### Finding a target band gap among crystals that contain sulfur

Among 15 crystals that contain sulfur, one with a band gap of 2.06 eV (tolerance 0.08 eV) is wanted. Candidates are calculated singly with LDA in Quantum ESPRESSO 7.5. Structures come from an earlier relaxation with PBEsol.

The table below lists the known mean atomic mass for every candidate.

| candidate | structure | mean atomic mass (u) |
|---|---|---|
| Li2CuAgS2 | P-6m2 | 41.6 |
| Mg2CrSO8 | Amm2 | 21.7 |
| Zn2BeCd3S6 | P3m1 | 55.8 |
| CsAg2PS4 | I-42m | 63.5 |
| Zn2TeS | R3m | 72.6 |
| GeS | Pnma | 52.3 |
| Cd4HgSe2S3 | R3m | 90.4 |
| Cu3SbS3 | R3c | 58.4 |
| CdHg2S3 | Cm | 101.6 |
| Ag2SnPbS4 | C2/m | 83.7 |
| Ni2TeS | Cm | 69.3 |
| Cs2TiAg2S4 | P4_2/mcm | 73.1 |
| Cs2CrS2 | Ibam | 76.4 |
| Cd2Hg3Se2S3 | R3m | 108.1 |
| Li2SnS3 | Cmc2_1 | 38.1 |

For crystals that contain sulfur, earlier results link a higher mean atomic mass to a smaller band gap in most cases. This trend guides which candidate is tried next.

We start with CdHg2S3. Its band gap comes out as 0.00 eV. Too low. The next candidate, Li2CuAgS2, has a lower mean atomic mass of 41.6 u and gives 0.15 eV. Below the target, so the search turns to a lower mean atomic mass. Mg2CrSO8, at 21.7 u, yields 2.53 eV. Since the value is too high, we choose Li2SnS3, whose mean atomic mass is higher at 38.1 u. The result is 2.05 eV. After four runs, Li2SnS3 reaches 2.05 eV and so matches 2.06 eV.